The task was to identify which of 11 crystals that contain niobium has a formation energy of -2.766 eV/atom within 0.100 eV/atom. The formation energy was computed successively for individual candidates with PBEsol in VASP 6.6.1. Values of the mean nearest-neighbour distance from earlier calculations are collected for all candidates in the following table.

\begin{tabular}{lrr}
\hline
candidate & structure & mean nearest-neighbour distance (Å) \\
\hline
NbAg & NiAs type & 2.679 \\
ZrNb4N5 & Immm & 2.181 \\
Nb3Si5Ge4C4 & Pm & 2.120 \\
Ti2NbO6 & C222 & 1.836 \\
TaNbMnO6 & P4\_2nm & 1.998 \\
NbGe3O8 & P-4m2 & 1.881 \\
TiNbAl6 & C2/m & 2.695 \\
HfNbO4 & Pmn2\_1 & 1.948 \\
NbCoNiSi2 & I-4m2 & 2.330 \\
Ti3Nb2CN4 & R3m & 2.136 \\
NbAl10Co & R-3 & 2.674 \\
\hline
\end{tabular}

Among crystals that contain niobium, a larger mean nearest-neighbour distance has mostly been found together with a higher formation energy in earlier results, and the selection of candidates was guided accordingly.

The search started with ZrNb4N5, whose formation energy comes out as -1.373 eV/atom.

To lower the result, we selected a crystal with a smaller mean nearest-neighbour distance: Ti2NbO6, at 1.836 Å. Its calculation yields -2.811 eV/atom.

As this value matches the target within the tolerance, the search ends with this crystal, after two runs in total.